Which of the crystals that contain barium comes closest to the wanted density of states near the Fermi level

The search concerns 12 crystals that contain barium. The aim is to find one with a density of states near the Fermi level of 0.611 states/eV per atom ± 0.020 states/eV per atom, calculating the candidates one at a time with PBE in GPAW. Earlier calculations provide the following mean nearest-neighbour distance for the candidates.

| candidate | mean nearest-neighbour distance (Å) |
|---|---|
| BaRu2P2 (I4/mmm) | 2.5556 |
| Ba2VAlSe6 (P4/mmm) | 2.7106 |
| BaSrNb2O6 (P4/mmm) | 2.2026 |
| Ba3SiGe2Sn3 (R32) | 3.0357 |
| BaPd2SbP (P4mm) | 2.7131 |
| BaCd (CsCl type) | 3.6949 |
| BaTaS3 (P6_3/mmc) | 2.6896 |
| BaCd3O4 (Pm-3m) | 2.5140 |
| BaZrIn3Sn3 (P4mm) | 3.2341 |
| Ba2TaRuO6 (Fm-3m) | 2.1940 |
| Ba3La2Bi3 (P-4m2) | 3.5085 |
| Ba2Sb (I4/mmm) | 3.5789 |

Previous results for crystals that contain barium relate the two properties. Those with a larger mean nearest-neighbour distance mostly have a higher density of states near the Fermi level, and this directs the choice.

The search starts with BaSrNb2O6, which gives 0.265 states/eV per atom. The value lies below the target. Next comes BaPd2SbP, which has a larger mean nearest-neighbour distance, namely 2.7131 Å, and gives 0.360 states/eV per atom. The result falls short of the target. The next candidate should have a larger mean nearest-neighbour distance, and BaZrIn3Sn3, at 3.2341 Å, is chosen. It yields 0.606 states/eV per atom. The result matches the target of 0.611 states/eV per atom within the tolerance. This crystal is the one looked for.